# Finding the pressure at which NbAlO4 (P-4m2) reaches a target density

The question is at which pressure the density of NbAlO4 (P-4m2) reaches 5.567 g/cm³, within 0.020 g/cm³. This can be answered with calculations using CHGNet 0.3.0+D3(BJ) in the chgnet package. Of all the settings one might want, only 0, 5, 10 and 20 GPa can actually be computed.

At 0 GPa the result is 5.079 g/cm³.

So far the result is too low, and because pressure raises the density, the search moves to 5 GPa. That run gives 5.236 g/cm³.

A linear estimate based on the last two runs suggests 15.5 GPa. The closest setting is 20 GPa, and the calculation there gives 5.572 g/cm³.

That is within tolerance of the target, so the search stops here.